Which thickness of a film with (11-20) faces gives Zn4TeS3 (P3m1) an ionisation energy of 5.926 eV, within 0.030 eV? Runs with PBEsol in VASP 6.6.1 settle the question. Calculations are available only at the following settings: 3.9, 5.9, 7.8 and 9.8 Å.

The search begins at 5.9 Å, with a result of 5.704 eV. The result lies below the target, and one run cannot show which way to move. The run at 7.8 Å gives 5.534 eV.

Going the other way, the run at 3.9 Å gives 5.944 eV. The result meets the target of 5.926 eV within the tolerance, so no further run is needed. The search took three runs.